Among 14 crystals that contain oxygen, find one with a density of 6.897 g/cm³ to within 0.200 g/cm³. Each candidate needs its own r2SCAN calculation in VASP 6.6.1.

The mean atomic mass of each candidate is known in advance. Here it is.

| candidate | mean atomic mass (u) |
|---|---|
| LaAl2SbO6 (I-42m) | 41 |
| Y2AlGaO6 (R3) | 37 |
| La3ScO6 (Cm) | 56 |
| TaNbBi2O8 (P2/c) | 68 |
| BaTi2PbO6 (I4mm) | 54 |
| LaCuTeO (P4/nmm) | 87 |
| HfGeO3 (R3m) | 60 |
| NaSbO3 (cubic perovskite) | 39 |
| TiTaPb2O6 (P4/mmm) | 74 |
| CaZrO3 (Pnma) | 36 |
| Hf3VO8 (Cm) | 60 |
| Ca8Bi3AsO2 (Amm2) | 75 |
| AgNbO3 (R-3) | 50 |
| ZnPtO3 (Cmcm) | 62 |

Among crystals that contain oxygen, a higher mean atomic mass mostly goes with a higher density. We use this to choose the next candidate.

Our first choice is Y2AlGaO6. The calculation gives 5.259 g/cm³. A higher mean atomic mass should bring the value up. So we try BaTi2PbO6, at 54 u. The result is 6.864 g/cm³. This crystal meets the target of 6.897 g/cm³. The search is complete.